**Adjusting the share of In replaced by Al to set the density of Sc3InN4 (R-3m)**

At which share of In replaced by Al does the density of Sc3InN4 (R-3m) reach 5.5 g/cm³, within 0.1 g/cm³? Calculations with PET-OMat-S+D3(BJ) in UPET 0.3.1 answer this. Calculations are available only at the following settings: 0, 33.3, 66.7 and 100 %.

The first run, at 66.7 %, gives 4.7 g/cm³. Since the value is too low and a single run gives no direction, a further run follows at 100 %. It gives 4.3 g/cm³. The last two runs, joined by a straight line, point to roughly 0 %. At 0 %, the nearest available setting, the result is 5.5 g/cm³. That is within the tolerance, and the search stops here.